To find which of 11 crystals of space group P3m1 reaches an elastic constant C12 of 45.8 GPa within 2.0 GPa, calculations with PET-MAD-S 1.6 in UPET are made candidate by candidate. Listed below is the mean nearest-neighbour distance of each candidate, taken from earlier calculations.

\begin{tabular}{lr}
\hline
candidate & mean nearest-neighbour distance (Å) \\
\hline
HfMoSi & 2.527 \\
TiMo3CN3 & 2.155 \\
SnPb5TeSe5 & 3.097 \\
Si2Sn3C3 & 2.171 \\
Ge5Pb3 & 2.593 \\
Al3PN2 & 1.964 \\
Mg2PBr & 2.567 \\
MgHg7Se2S6 & 2.563 \\
Al2CuAu & 2.596 \\
In2BAs2N & 2.098 \\
ScAlP2 & 2.422 \\
\hline
\end{tabular}

Earlier results for crystals of space group P3m1 show that those with a larger mean nearest-neighbour distance mostly have a lower elastic constant C12, which guides the choice among these candidates. First comes Mg2PBr, with an elastic constant C12 of 29.5 GPa. Next, because the value is too low, comes ScAlP2, whose mean nearest-neighbour distance of 2.422 Å is smaller. Its result is 52.3 GPa. Taking a straight line through the last two results, a mean nearest-neighbour distance of about 2.463 Å should meet the target. This makes HfMoSi, at 2.527 Å, the next choice, and it gives 80.6 GPa. For HfMoSi, the result moved away from the target, against the rule of thumb, so the mean nearest-neighbour distance is evidently not all that counts. The search goes on. With the result above the target, MgHg7Se2S6 is chosen for its larger mean nearest-neighbour distance of 2.563 Å. It gives 46.7 GPa. Since this is within the tolerance of the target value, this crystal is the one that was looked for, found after four runs.